Using UPET with PET-OMAD-S, we search for the biaxial strain in the (0001) plane that gives CaLiAlF6 (P-31c) a volume per atom of 11.75 Å³, accepting any result within 0.02 Å³ of this value. Runs are available at -1, 0, +1 and +2 % and at no other setting.

At 0 %, the starting point of the search, the result is 11.62 Å³. As the current result is too low and stretching a crystal usually gives it more volume, the search continues on the side this indicates, with +2 %. That run gives 11.85 Å³. From a straight line through the last two points, the target should lie at about +1.1 %. The closest setting that can be used is +1 %, which yields 11.74 Å³. This lies within the tolerance around the target of 11.75 Å³, so the search ends here after three runs.